# Finding the biaxial strain in the (11-20) plane that gives In2O3 (R-3c) a chosen band gap

The question now is at which biaxial strain in the (11-20) plane the band gap of In2O3 (R-3c) reaches 2.59 eV, to within 0.01 eV. I answer it with HSE06 calculations in the unnamed code. Before these calculations, the structures had been relaxed with another method, namely r2SCAN. Runs are possible at -1.5, -0.75, 0, +0.75 and +1.5 %, and at no other settings.

The first run, at 0 %, gives 2.73 eV.
That is too high, and a single run does not tell me which way to go, so I try +1.5 % next. This gives 2.59 eV.
This is near enough to 2.59 eV, and the search is finished.